Target lattice parameter b for LiZnF3 (Cmcm): a scan over pressure

The target is a lattice parameter b of 9.7203 Å for LiZnF3 (Cmcm), with a tolerance of 0.0300 Å. The setting varied is the pressure. Each run uses MACE-MPA-0 in MACE 0.3.16. Runs were possible only at the settings 0, 4, 8 and 16 GPa.

Run one is at 8 GPa, with a result of 9.3439 Å. The result so far is too low. It is known that pressure usually shortens the lattice parameters. The next run therefore uses 4 GPa. It gives 9.4939 Å. Fitting a straight line to the last two runs points to about −2.0 GPa. We take 0 GPa as the nearest option. The result is 9.7363 Å. The result falls within the tolerance. In total, the search took three runs.